Using LDA in FLEUR MaX-R8.1, we search for the pressure that brings the band gap of HgS (P3_221) to 1.30 eV, accepting any result within 0.02 eV. We did not relax the structures with the same method. They had been relaxed with HSE06+D3 before these calculations. Only the settings 0, 0.5, 1, 1.5 and 2 GPa are available for runs.

The first run, at 0 GPa, gives 1.50 eV. The first run already used the setting at the end of the range, and its value came out too high. Only settings on one side remain, so the next run used 1 GPa, which gave 1.29 eV.

This lies close enough to the target value of 1.30 eV, so no further runs are needed. For exactly 1.30 eV, interpolation between the runs gives a setting of about 0.952 GPa.